## Share of Ni replaced by Pd as a control of the lattice parameter a in NiPtSi2 (Pm)

For NiPtSi2 (Pm), we seek the share of Ni replaced by Pd giving a lattice parameter a of 5.3909 Å, with a tolerance of 0.0100 Å, from PBEsol calculations carried out in VASP 6.6.1. Calculations are available only at 0, 25, 50, 75 and 100 %.

The calculation at 0 %, the starting point, gives 5.3300 Å. Starting from an extreme setting, the first run fell short of the target. With one side of the range excluded, 50 % was chosen next and gave 5.4578 Å.

The linear estimate from the last two runs places the target near 24 %. We run at 25 %, the closest available setting, and obtain 5.3890 Å. This value falls within the tolerance, and no further runs are needed.